We go through 11 crystals of four elements one at a time, computing the mean nearest-neighbour distance with LDA in VASP, until one lands within 0.03 Å of 2.47 Å. The mean atomic mass is already known for every candidate:

| candidate | mean atomic mass (u) |
|---|---|
| HfTiRu2N2 (P4mm) | 76.09 |
| LiAlPbP2 (Pmmm) | 60.61 |
| Ga2In2As3P (R3m) | 78.10 |
| Ba2ZrTiO6 (Amm2) | 50.97 |
| YInAgAu3 (R3m) | 150.42 |
| Na3Ta2SbO9 (P-3m1) | 46.44 |
| CsLuNiO3 (Imm2) | 69.09 |
| Al2InBSb4 (Pm) | 83.33 |
| Be2SiSnN4 (Ama2) | 27.61 |
| Hf2TiNbO8 (Cmm2) | 52.15 |
| YNiBC (P4/nmm) | 42.61 |

The choice follows a trend from earlier results: in crystals of four elements, the mean atomic mass and mean nearest-neighbour distance mostly rise together, so a higher mean atomic mass points to a larger mean nearest-neighbour distance.

1. Starting candidate YInAgAu3. Result: 2.86 Å.
2. Too high. We pick Al2InBSb4 with a lower mean atomic mass of 83.33 u and obtain 2.48 Å.

This crystal fits 2.47 Å, so the search closes after two runs.